Search for a specified electron affinity in single layers that contain sulfur

The aim is to find, among 11 single layers that contain sulfur, one whose electron affinity equals 4.237 eV within 0.060 eV. Candidates are calculated one at a time with LDA, using VASP. The following table lists the band gap of the candidates, taken from earlier calculations.

```json
[
  {"candidate": "PtSnTeSeS2", "band gap (eV)": 0.3},
  {"candidate": "Hf4Se5S3", "band gap (eV)": 0.4},
  {"candidate": "PbS", "band gap (eV)": 1.5},
  {"candidate": "Al2SeS", "band gap (eV)": 2.0},
  {"candidate": "WMo3S8", "band gap (eV)": 1.8},
  {"candidate": "PtSnSe2S2", "band gap (eV)": 0.7},
  {"candidate": "MnSnP2Se5S", "band gap (eV)": 0.4},
  {"candidate": "W3Se4S2", "band gap (eV)": 1.7},
  {"candidate": "PtSnS4", "band gap (eV)": 1.1},
  {"candidate": "HfPt2S6", "band gap (eV)": 1.4},
  {"candidate": "Ge4SeS3", "band gap (eV)": 1.1}
]
```

Earlier results for single layers that contain sulfur show that those with a larger band gap mostly have a smaller electron affinity. This guides the choice of candidates.

1. MnSnP2Se5S is calculated first and gives an electron affinity of 4.512 eV.
2. This is above the target, so a crystal with a larger band gap is next: PtSnSe2S2, with 0.7 eV. It gives 4.916 eV.
3. Against the rule of thumb, PtSnSe2S2 leads away from the target, indicating that the band gap alone does not decide the result. We continue the search. Since the result exceeds the target, the next candidate has a larger band gap. This is HfPt2S6 (1.4 eV), which gives 4.818 eV.
4. To lower the result, we select WMo3S8, with a larger band gap of 1.8 eV. Its value is 4.263 eV.

This matches the target of 4.237 eV, so the search ends with this crystal.